**HfPdSi (Pnma): biaxial strain in the (001) plane required for a given strain normal to the plane**

The aim was to find the biaxial strain in the (001) plane at which the strain normal to the plane of HfPdSi (Pnma) reached -1.0 %, within 0.2 %. This was determined by calculations with PBEsol in GPAW. At no setting other than -3, -1.5, +1.5 and +3 % was a run possible.

The search began at -3 %, where the calculation gave 2.4 %. The value so far was too high. Since a crystal that is stretched in a plane usually gets thinner across it, the next run used -1.5 %, which gave 1.2 %. A straight line through the last two runs reached the target at about +1.3 %. The nearest available setting, +1.5 %, gave -1.0 %. The result lay within the tolerance around the target of -1.0 %, so no further run was made.

All runs were recorded in the table below, in the order in which they were carried out.

| strain (%) | normal strain (%) |
|---|---|
| -3 | 2.4 |
| -1.5 | 1.2 |
| 1.5 | -1.0 |